A target minimum direct gap for Al2Ga2SbAs3 (Fmm2): search over the shear strain between [001] and [010]

For Al2Ga2SbAs3 (Fmm2), a minimum direct gap of 0.644 eV is wanted, within 0.010 eV. The shear strain between [001] and [010] that gives it is found from PBEsol calculations in GPAW. Only the settings 0, +1.8, +3.6 and +5.4 % are available for runs.

The search is started at 0 %. The result is 0.680 eV. Too high a value was returned by the first run. That run had been made at an extreme setting. For this reason the remaining candidates all lie on one side, and +1.8 % is taken next. The result is 0.650 eV. This is within the tolerance, and the search ends.